The aim is an ionisation energy of 7.579 eV (within 0.090 eV) among 10 films with (11-20) faces. HSE06 calculations in the unnamed code treat one candidate at a time. Prior to these calculations, the geometries were relaxed using PBEsol.

Earlier calculations give the band gap of each candidate, as listed below.

```
candidate	crystal structure	film	band gap (eV)
Hg5Ge3Sn2S5(11-20)	–	9 Å, Sn at the surface	0.876
ScAl2InN4(11-20)	P3m1	8.3 Å	2.478
B2PN(11-20)	P3m1	5.8 Å	1.626
CdPbSeS(11-20)	R3m	10.4 Å	2.259
Hg5Ge3Pb2S5(11-20)	–	9 Å, Pb at the surface	0.888
Ga2AsN(11-20)	P3m1	9.0 Å	0.970
Cd2H2BrClO2(11-20)	P3m1	9.2 Å	3.994
Ga5AsP4(11-20)	R3m	7.8 Å	1.804
MgGaInO4(11-20)	R3m	8.4 Å	3.347
ZnHgTeSe(11-20)	R3m	6.5 Å	1.804
```

Among films with (11-20) faces, a larger band gap has mostly gone with a higher ionisation energy in earlier results. The choice of candidates follows this trend. First in line is Ga2AsN(11-20), with an ionisation energy of 5.002 eV. Next is Cd2H2BrClO2(11-20), whose band gap of 3.994 eV is larger. Its result is 7.599 eV. The result matches the target of 7.579 eV, so this crystal is the one sought.